Target: an elastic constant C11 of 682.48 GPa, within 20.00 GPa. Candidates: 12 crystals of space group P-6m2. Method: r2SCAN in the unnamed plane-wave code, one candidate at a time. The following table gives the known volume per atom of the candidates. All values are from earlier calculations.

| candidate | volume per atom (Å³) |
|---|---|
| RbSn2AsBr2 | 32.379 |
| Ta2VN3 | 10.089 |
| HfWN2 | 10.954 |
| Sc2InCuO4 | 13.502 |
| Zr2TiNbN4 | 11.041 |
| ZrNb3N4 | 10.958 |
| VWN2 | 9.403 |
| NbAlMoC | 13.892 |
| AlGaIn2O6 | 11.189 |
| Ta4NbN5 | 10.787 |
| AlGaIn2Se6 | 24.593 |
| Ga2InCuO4 | 11.766 |

In earlier results for crystals of space group P-6m2, the volume per atom and the elastic constant C11 mostly move in opposite directions. A larger volume per atom points to a lower elastic constant C11. This guides the search.

First candidate: Sc2InCuO4. Result: 227.90 GPa. Too low. We pick a candidate with a smaller volume per atom, VWN2 (9.403 Å³). The result is 693.58 GPa. This is the one that was looked for. The search stops after two runs.